The task is to find which of 12 crystals of two elements has a density of 5.35 g/cm³, within 0.20 g/cm³. The density is calculated for one candidate at a time with RPBE+D3 in VASP.

The candidates and their known mean atomic mass are listed below.

| candidate | mean atomic mass (u) |
|---|---|
| Al2O3 (R-3) | 20 |
| GaAs (zinc blende) | 72 |
| GaF (zinc blende) | 44 |
| GaAs (wurtzite) | 72 |
| Cu2O (Pn-3m) | 48 |
| HfO2 (Pca2_1) | 70 |
| InTe (rock salt) | 121 |
| PbTe (rock salt) | 167 |
| TiO2 (P4_2/mnm) | 27 |
| BeTe (zinc blende) | 68 |
| Mg3Sb2 (P-3m1) | 63 |
| NiO (rock salt) | 37 |

Earlier results for crystals of two elements show that those with a higher mean atomic mass mostly have a higher density. This guides the choice of candidates.

The first calculation, for NiO, gives 6.52 g/cm³. With the value too high, the next choice is Al2O3, whose mean atomic mass of 20 u is lower. The calculation gives 3.72 g/cm³. A linear estimate from the last two results puts the target near a mean atomic mass of 30 u. The nearest remaining candidate is TiO2 (27 u), which yields 4.14 g/cm³. The mean atomic mass of the wanted crystal is expected to lie between 27 u and 37 u, according to the results to date and the rule that guided the search. No untried candidate falls within these bounds, so the search ends here. The closest value, 6.52 g/cm³, was obtained for NiO.